Calculations with PBE in VASP are used to find the strain along [001] under uniaxial stress that gives Zr2N2O (P1) a band gap of 1.87 eV, with a tolerance of 0.01 eV. Runs are available at -4.5, -3, -1.5 and 0 % and at no intermediate or further settings.

Starting at 0 %, the calculated value is 1.95 eV. With the first run at the edge of the range giving too high a value, the search could only move in one direction. -3 % was therefore used next and gave 1.87 eV. This meets the target within the tolerance. The search stops here, with two runs made in total.